The goal is a density of 13.377 g/cm³ for Pt4SiGe3 (Pm), within 0.010 g/cm³. We vary the biaxial strain in the (100) plane and calculate each setting with PET-OMAD-S in UPET. We pick the answer from 0, +1, +2 and +3 %, because those are the only settings we can run.

We begin with 0 %, which gives 13.462 g/cm³. The current value is too high. Physics tells us that stretching a crystal usually lowers its density. On that basis we pick +2 % next and get 13.273 g/cm³. A straight line through the last two points meets the target at roughly +0.9 %. At +1 %, the nearest setting, we get 13.374 g/cm³. This lies within the tolerance, so the search stops here after three runs.

The following table collects the runs described above in the order in which they were carried out.

```
strain (%)  density (g/cm³)
0                    13.462
2                    13.273
1                    13.374
```